At which thickness of a film with (11-20) faces does the minimum direct gap of BN (wurtzite) reach 4.332 eV, within 0.020 eV? We answer this with calculations using PBE in VASP. For this question, the runs are limited to 5.1, 7.7, 10.2 and 12.8 Å. Other settings cannot be computed here.

Our first run is at 5.1 Å. It gives 3.921 eV.

Here is what we know so far: the first run used the end of the range, and its value is too low. The remaining settings all lie on one side of it. Trying 7.7 Å next, we get 4.230 eV.

Good direction, but not enough. We try 10.2 Å, further on, which gives 4.290 eV.

Since the last step helped but fell short, the next run goes further, to 12.8 Å. It gives 4.332 eV.

This result is within the tolerance, and we are done after four runs.

The runs described so far are gathered in the table below, from first to last.

```
thickness (Å)  minimum direct gap (eV)
5.1                              3.921
7.7                              4.230
10.2                             4.290
12.8                             4.332
```